**PtSn2 (fluorite): solving for the biaxial strain in the (001) plane that yields a given Fermi velocity**

At what biaxial strain in the (001) plane does PtSn2 (fluorite) reach a Fermi velocity of 9.600 ×10⁵ m/s, to within 0.010 ×10⁵ m/s? To find out, we run r2SCAN calculations in GPAW at several settings. The structures used here were relaxed beforehand with PBEsol. Calculations are possible at -2.4, -1.6, -0.8 and 0 %, and at no other settings.

Running at 0 % first, we obtain 9.627 ×10⁵ m/s. With the first run at the end of the range already too high, every remaining candidate lies on one side. The workflow picks -1.6 % and obtains 9.569 ×10⁵ m/s. From the last two runs, a linear estimate lands at about -0.74 %. The closest setting we have is -0.8 %. There the value is 9.623 ×10⁵ m/s. Neither -1.6 % nor -0.8 % gives a result within the tolerance, although the target 9.600 ×10⁵ m/s lies between them and no setting sits in between. We report -0.8 % as the closest, with 9.623 ×10⁵ m/s. Drawing a straight line between the two results suggests the target would be reached near -1.14 %.